**YAlO3 (cubic perovskite): setting the lattice parameter a by pressure**

Search log for YAlO3 (cubic perovskite): which pressure gives a lattice parameter a of 3.61 Å, with a tolerance of 0.01 Å? Each point is a MACE-MPA-0+D3(BJ) calculation in MACE. Available settings for the runs: 0, 5, 10 and 15 GPa, and no others.

At 10 GPa, the first calculation returns 3.63 Å. Result too high at this point. It is known that pressure usually shortens the lattice parameters. Following that, 15 GPa was tried and gave 3.61 Å. Close enough to 3.61 Å. Done after two runs.